**Searching among films that contain sulfur for a given ionisation energy**

Which of 11 films that contain sulfur has an ionisation energy of 5.39 eV, within 0.08 eV? We calculate the ionisation energy for one candidate at a time, using r2SCAN in VASP 6.6.1. These results rest on structures relaxed with PBEsol, which is another method than the one used here.

Before we begin, it helps to see what is known. Earlier calculations give the following band gaps for the candidates.

```
candidate           crystal structure                     film  band gap (eV)
Ge3TeSeS(11-20)                  P3m1                    9.9 Å            0.6
MgCd3Te2S2(11-20)                 R3m                    4.3 Å            2.7
Ir2SbAsS2(001)                   P2_1                   17.7 Å            0.6
K3Ag2Bi5S10(11-20)                  –  10 Å, Ag at the surface            1.0
Pb3SeS2(001)                     Immm                   19.0 Å            0.3
Bi4Te3S3(010)                      Cm                    8.4 Å            1.1
Cd5SeS4(100)                     Imm2                    8.3 Å            2.1
LiAlS2(11-20)                     R3m                   11.3 Å            2.7
Zn2CdHgS4(010)                     Cm                    5.9 Å            2.4
SnPb2S3(010)                     Immm                    8.8 Å            0.8
Ca2ZrSnS6(010)                 P2_1/c                   14.0 Å            1.2
```

In earlier results for films that contain sulfur, crystals with a larger band gap mostly show a higher ionisation energy. The choice of candidate follows this trend.

The search opens with Pb3SeS2(001), whose ionisation energy turns out to be 4.31 eV.

Too low. To bring the value up, we move to a larger band gap. The next candidate is Ca2ZrSnS6(010) with 1.2 eV, and it gives 6.33 eV.

Following the straight line through the last two results leads to a band gap near 0.8 eV. The best match left is SnPb2S3(010), at 0.8 eV. Its value is 4.18 eV.

A linear estimate from the last two results points to a band gap of about 1.0 eV. Among the remaining crystals, K3Ag2Bi5S10(11-20) is closest at 1.0 eV, and it yields 5.43 eV.

We are now within the tolerance, so this is the crystal the search was meant to find.